The question is at which strain along [0001] under uniaxial stress the density of HfMoN2 (P-6) reaches 10.469 g/cm³, within 0.005 g/cm³, and MACE-MPA-0 calculations in MACE are used to find it. Only 0, +1, +2 and +3 % are available as settings for the runs.

The search begins at 0 %, which gives 10.536 g/cm³.

The value so far is too high, and since stretching a crystal usually lowers its density, the next setting to try is +1 %, which gives 10.503 g/cm³.

Following a linear estimate based on the last two runs, the target lies near +2.0 %. The nearest available choice, +2 %, gives 10.472 g/cm³.

That is within the tolerance of the target, so the search stops here.